Which of 10 crystals that contain selenium has a minimum direct gap of 0.711 eV, within 0.080 eV? We calculate the minimum direct gap for one candidate at a time. Each run uses PBE in FLEUR MaX-R8.1. Before these calculations, all structures were relaxed with PBEsol.

The following table gives the known mean atomic mass of every candidate.

| candidate | mean atomic mass (u) |
|---|---|
| NaNbSe2 (P6_3/mmc) | 68 |
| ZnCdTeSe (R3m) | 96 |
| SrMgSe2 (R-3m) | 67 |
| ZrHfSe4 (P2_1/m) | 98 |
| ZnPbSeS (P3m1) | 96 |
| Pb5TeSe4 (C2/m) | 148 |
| LaCuSeO (P4/nmm) | 74 |
| NaYSe2 (R-3m) | 67 |
| Pb2TeSe (R-3m) | 155 |
| Pb3Se2S (Immm) | 135 |

For crystals that contain selenium, earlier results link two properties. A higher mean atomic mass mostly comes with a smaller minimum direct gap. We pick candidates with this in mind.

The first candidate is Pb2TeSe. Its minimum direct gap comes out as 0.479 eV. The last result is too low. We therefore try Pb5TeSe4, whose mean atomic mass of 148 u is lower. This gives 0.369 eV. With Pb5TeSe4, the result moved in the wrong direction. The rule of thumb failed here. Other factors besides the mean atomic mass must matter. The search goes on. We are below the target. Next is Pb3Se2S, with a lower mean atomic mass of 135 u. Its result is 0.245 eV. The result for Pb3Se2S moved away from the target. This goes against the rule of thumb. So the mean atomic mass is not all that counts. We continue the search. We are below the target. Next is ZnCdTeSe, with a lower mean atomic mass of 96 u. Its result is 0.759 eV. This crystal meets the tolerance. The search ends after four runs.